Calculations with PBE in FLEUR MaX-R8.1 are run on 12 crystals that contain germanium in turn. The aim is a minimum direct gap of 0.998 eV. The tolerance is 0.060 eV. The crystal structures were relaxed beforehand with rev-vdW-DF2.

The mean atomic mass of every candidate is already known and is listed below.

```
candidate   structure  mean atomic mass (u)
GeSnSe2        Pmn2_1                  87.3
Sc2Ge2Te5       P-3m1                  97.0
Ge4SnTe4S         R3m                  95.2
Ge8Se7S            Pm                  72.9
ScGe2SbTe5       P3m1                 105.6
GeSb2Se4          R3m                  90.3
GaGe2BiSe5       P3m1                  91.0
MgGeO2         P4/nmm                  32.2
GePbO2           P4mm                  78.0
GeSe             Cmcm                  75.8
GeSe         wurtzite                  75.8
Ge3SnBr8        P-6m2                  81.3
```

In earlier results for crystals that contain germanium, the mean atomic mass and the minimum direct gap mostly move in opposite directions. Candidates with a higher mean atomic mass are therefore expected to have a smaller minimum direct gap. This guides the choice.

1. The search starts with Sc2Ge2Te5. The result is 0.770 eV.
2. This result is too low. The next candidate therefore has a lower mean atomic mass. It is GeSb2Se4, with a mean atomic mass of 90.3 u. Its result is 0.303 eV.
3. The rule of thumb fails for GeSb2Se4, whose result moved away from the target. This shows that the mean atomic mass does not explain everything. The search proceeds. Since the value is too low, the next crystal needs a lower mean atomic mass. Ge8Se7S has a mean atomic mass of 72.9 u. Its calculated value is 0.914 eV.
4. The result lies below the target. The search moves to a lower mean atomic mass. The next candidate is MgGeO2, with 32.2 u. It yields 1.008 eV.

This crystal is the one that was looked for. The search ends here.